The aim is to find, among 11 crystals that contain zinc, a crystal with a formation energy of −0.7290 eV/atom, allowing 0.0700 eV/atom. Calculations with LDA in VASP are done for one candidate after another.

Earlier calculations give the mean nearest-neighbour distance of each candidate, as listed in the following table.

```
candidate             mean nearest-neighbour distance (Å)
ZnPtSb2 (P-3m1)                                    2.6542
ZnCd6S7 (I-4m2)                                    2.4604
Zn6Te3Se2S (P31m)                                  2.4149
ZnGeAsP (I2_12_12_1)                               2.3525
Zn2SiGeN4 (Pc)                                     1.8196
Zn5TeSe4 (R3m)                                     2.4291
MgZn2CdO4 (P4/mmm)                                 2.0790
La2ZnGaAg4 (R-3m)                                  2.7664
Zn4CdTe5 (I-4m2)                                   2.6219
Mg2ZnO3 (P6_3mc)                                   1.9521
ZnCd2Hg3Te6 (Cm)                                   2.7095
```

Among crystals that contain zinc, a larger mean nearest-neighbour distance has mostly gone together with a higher formation energy in earlier results, and the search makes use of this.

A first calculation on ZnPtSb2 yields −0.2816 eV/atom.

Since the value is too high, we move to a crystal with a smaller mean nearest-neighbour distance, namely ZnCd6S7 at 2.4604 Å. Its result is −0.6977 eV/atom.

Since this result falls within the tolerance, this is the crystal that was sought, found after two runs.